The aim is to find, among 10 films with (11-20) faces, one with an electron affinity of 5.1 eV, within 0.1 eV. Candidates are calculated one after another with LDA in Quantum ESPRESSO. The crystal structures were relaxed beforehand with PBE.

Earlier calculations give the band gap for each candidate, as listed below.

| candidate | crystal structure | film | band gap (eV) |
|---|---|---|---|
| BN(11-20) | wurtzite | 5.1 Å | 3.783 |
| Cs2IF(11-20) | R-3m | 9.6 Å | 3.251 |
| Mg2SeS(11-20) | R3m | 8.3 Å | 2.727 |
| NaAuTe(11-20) | P6_3/mmc | 9.4 Å | 1.829 |
| ZnO(11-20) | wurtzite | 6.6 Å | 1.413 |
| GaAlP2(11-20) | P3m1 | 9.7 Å | 1.544 |
| Pb2TeSe(11-20) | R-3m | 9.0 Å | 0.962 |
| Cd2AsCl(11-20) | P3m1 | 9.0 Å | 0.657 |
| CdSiN2(11-20) | R3m | 9.5 Å | 0.349 |
| BaCO3(11-20) | R3m | 10.8 Å | 3.883 |

Among films with (11-20) faces, a larger band gap mostly goes with a smaller electron affinity, according to earlier results. The search uses this as a guide.

The first calculation, for Mg2SeS(11-20), gives 3.7 eV.

Since the value is too low, ZnO(11-20) is chosen next for its smaller band gap, 1.413 eV. It gives 5.1 eV.

The result meets the target value 5.1 eV. This crystal is the one sought, found after two runs.